**Finding the biaxial strain in the (001) plane that gives FeCoNiPt (Pmmm) the wanted density**

The question here is what biaxial strain in the (001) plane brings the density of FeCoNiPt (Pmmm) to 12.913 g/cm³, to within 0.010 g/cm³. Calculations with PBEsol in VASP answer it. For this check, the available settings are -1, -0.5, 0, +0.5 and +1 %, so the answer has to come from one of those.

The first calculation, at 0 %, gives 12.847 g/cm³. The value so far is too low. Since stretching a crystal usually lowers its density, the next run goes to -1 %, which gives 12.976 g/cm³. The last two runs, joined by a straight line, hit the target at roughly -0.51 %. -0.5 % is the nearest setting I can use, and it gives 12.911 g/cm³. That is within the tolerance, so the search stops here.